### Tuning the lattice parameter a of Al (fcc) by pressure

Calculations with r2SCAN in GPAW are used to find the pressure at which the lattice parameter a of Al (fcc) comes to 3.9527 Å, to within 0.0040 Å. Calculations are available only at 0, 1.5, 3, 4.5 and 6 GPa.

Initially, a run is made at 0 GPa. It returns 3.9949 Å. Because pressure usually shortens the lattice parameters, a value that is too high points to 1.5 GPa as the next setting. This run gives 3.9742 Å.

A straight line through the two most recent results suggests the target near 3.1 GPa. The closest available setting is at 3 GPa, and there the value is 3.9549 Å. This lies within the tolerance, and no further runs are required.